## Searching among crystals of two elements for a chosen volume per atom

Among 12 crystals of two elements, the search is for a crystal with a volume per atom of 14.56 Å³, allowing 0.50 Å³. Each candidate's volume per atom is computed in turn with PBE in VASP 6.6.1.

Each candidate's mean atomic mass is known from the outset and appears in the table below.

| candidate | mean atomic mass (u) |
|---|---|
| ErCl (CsCl type) | 101.4 |
| NbSi3 (Cu3Au type) | 44.3 |
| Mo2S (P6/mmm) | 74.7 |
| Ge2Sn (C2) | 88.0 |
| GaMo (NiAs type) | 82.8 |
| Ni3Si (P-6m2) | 51.0 |
| Zr2F (I4/mmm) | 67.1 |
| Cd3O (P4/mbm) | 88.3 |
| Al2Ru (I4/mmm) | 51.7 |
| WI (R-3m) | 155.4 |
| Pr2B (Cmcm) | 97.5 |
| In3As2 (R-3c) | 98.9 |

For crystals of two elements, earlier work suggests a general tendency: where the mean atomic mass is higher, the volume per atom is mostly larger as well. The search makes use of this.

The first calculation, for Cd3O, yields 18.33 Å³. With the value above the target, Mo2S is chosen for its lower mean atomic mass of 74.7 u. Its result is 16.05 Å³. Linear estimation gives a mean atomic mass of about 65.8 u for the target. Among the candidates left, Zr2F lies nearest at 67.1 u, and its result is 21.61 Å³. Despite its mean atomic mass, Zr2F leaves the value further from the target than before. The guide is imperfect, and the search goes on from here. With the value above the target, NbSi3 is chosen for its lower mean atomic mass of 44.3 u. Its result is 14.65 Å³. That matches the target of 14.56 Å³, so this crystal is the one being looked for.